## The formation energy of crystals of space group Pmm2 that contain silver and a search for a chosen value

Suppose we want a crystal with a formation energy of -0.0954 eV/atom, give or take 0.0090 eV/atom, among 9 crystals of space group Pmm2 that contain silver. We calculate the formation energy of the candidates one by one with LDA, using GPAW 26.7.0. The table below lists the volume per atom for each candidate, taken from earlier calculations.

| candidate | volume per atom (Å³) |
|---|---|
| Cu3Ag3Pb2 | 16.80 |
| NbAgIrMo | 15.16 |
| Cu3Ag3Sb2 | 16.26 |
| In2Cu3Ag3 | 15.20 |
| Cu3Ag3Sn2 | 15.57 |
| Al2Cu3Ag3 | 13.76 |
| TiAgIrMo | 14.75 |
| AgIrWMo | 14.73 |
| TaAgIrMo | 15.20 |

Among crystals of space group Pmm2 that contain silver, earlier results show that the formation energy is mostly higher when the volume per atom is larger. This guided which candidate we tried.

We begin the search with TaAgIrMo and obtain a formation energy of 0.0045 eV/atom. That lies above the target, so we move to TiAgIrMo, which has a smaller volume per atom of 14.75 Å³. The calculation gives -0.0988 eV/atom. That matches the target of -0.0954 eV/atom, and so this crystal is the one sought. The search took two runs in total.